### The lattice parameter a of HgCdSe2 (P3m1) as a function of pressure: locating a target value

This protocol describes a search for the pressure at which the lattice parameter a of HgCdSe2 (P3m1) equals 4.315 Å within 0.006 Å. All runs use PBE in GPAW. The runs can only be carried out at the following settings: 0, 1, 2, 3 and 4 GPa.

At 0 GPa, the first calculation gives 4.405 Å. Known from physics: pressure usually shortens the lattice parameters. With the current value too high, the search moves to 1 GPa and obtains 4.373 Å. A straight line through the last two runs reaches the target at about 2.8 GPa. The nearest available setting is 3 GPa, which gives 4.318 Å. This lies within the tolerance around the target of 4.315 Å, so the search ends after three runs.